**Adjusting biaxial strain in the (0001) plane to set the density of MgZnSn2O6 (R3)**

The aim was a density of 5.898 g/cm³ for MgZnSn2O6 (R3), with a tolerance of 0.010 g/cm³, reached by varying the biaxial strain in the (0001) plane. All runs were done in VASP 6.6.1 at the PBEsol level. Runs were available for 0, +1.2, +2.4 and +3.6 %, and only for these.

At +2.4 %, the starting point, the result was 5.990 g/cm³.

+3.6 % was run next and gave 5.905 g/cm³. It lay on the side indicated by physics, since stretching a crystal usually lowers its density and the value so far had been too high. With this the target of 5.898 g/cm³ was met within the tolerance, and the search stopped.